### Screening crystals that contain cobalt for a chosen value of density

Among 8 crystals that contain cobalt, I searched for one with a density of 10.20 g/cm³, to within 0.20 g/cm³, calculating candidates one by one with SevenNet-0 in SevenNet.

Below are the candidates with their known mean atomic mass.

```json
[
  {"candidate": "Co2Ni2Si3Ge", "structure": "Pm", "mean atomic mass (u)": 49.0},
  {"candidate": "Al2CoPtRu2", "structure": "P4mm", "mean atomic mass (u)": 85.0},
  {"candidate": "LiCoIrSi", "structure": "P3m1", "mean atomic mass (u)": 71.5},
  {"candidate": "TaCo6Ge6", "structure": "P6/mmm", "mean atomic mass (u)": 74.6},
  {"candidate": "Al2CoCu", "structure": "Heusler", "mean atomic mass (u)": 44.1},
  {"candidate": "ScHfCo4", "structure": "F-43m", "mean atomic mass (u)": 76.5},
  {"candidate": "CoPd", "structure": "P4/mmm", "mean atomic mass (u)": 82.7},
  {"candidate": "Ga2CoO4", "structure": "spinel", "mean atomic mass (u)": 37.5}
]
```

I rely on a trend seen in earlier results for crystals that contain cobalt: those with a higher mean atomic mass mostly have a higher density. My first calculation is for Al2CoCu. The result is 6.00 g/cm³. The result is too low. Next is CoPd, whose mean atomic mass is higher at 82.7 u, and it gives 10.23 g/cm³. The result is close enough to 10.20 g/cm³, which makes this the crystal I was after.